Which of the crystals that contain oxygen has the wanted minimum direct gap

The aim is to find, among 9 crystals that contain oxygen, one whose minimum direct gap comes to 3.4 eV, within 0.1 eV. I ran r2SCAN in the unnamed code for one candidate at a time. Earlier calculations give the formation energy for all candidates. I list them below.

```
candidate	structure	formation energy (eV/atom)
Zr3TiO8	Amm2	-3.561
Cs2PbO3	Cmcm	-1.359
MgCdO2	I-42d	-2.003
HfTiInCuO6	R3	-2.548
Ba3HfTi2O9	Cmm2	-3.490
Sr2MgTeO6	Fm-3m	-2.545
Mg4CdO5	I4/m	-2.560
HfO2	Pca2_1	-3.782
Ba2TaAsO6	Fm-3m	-2.674
```

I chose candidates using a trend from earlier results for crystals that contain oxygen. Within this group, a higher formation energy is mostly accompanied by a smaller minimum direct gap.

The search began with Mg4CdO5, which gave a minimum direct gap of 4.0 eV. Since the result was too high, the next candidate needed a higher formation energy. I chose MgCdO2, with −2.003 eV/atom, and got 1.7 eV. From a linear estimate through the last two results, the target lies near a formation energy of −2.415 eV/atom. The closest remaining candidate is Sr2MgTeO6, at −2.545 eV/atom. It gave 3.4 eV. This crystal is the one I was looking for, so the search ends here.